The thickness of a film with (10-10) faces is varied for CdS (wurtzite). The aim is a surface energy of 0.322 J/m², with a tolerance of 0.001 J/m². Quantum ESPRESSO 7.5 computes each run with PBE. The search is limited to the settings 3.6, 7.3, 10.9 and 14.6 Å.

The search begins at 7.3 Å. This gives 0.308 J/m².

The result falls short of the target. We need a second point to see the trend. At 14.6 Å, the value is 0.323 J/m².

The target of 0.322 J/m² is met within the tolerance. The search stops here.